For Hg5Se2S3 (Cm), where does the volume per atom hit 26.345 Å³, to within 0.010 Å³, as we vary the strain along [010] under uniaxial stress? We find out with Stillinger-Weber in LAMMPS. What we have to work with is a fixed set of settings, namely 0, +0.8, +1.6 and +2.4 %.

Beginning at 0 %, the result is 26.279 Å³.

The value so far is too low, and since stretching a crystal usually gives it more volume, the next setting to try is +0.8 %, which gives 26.349 Å³. That is within the tolerance of the target, so the search stops here.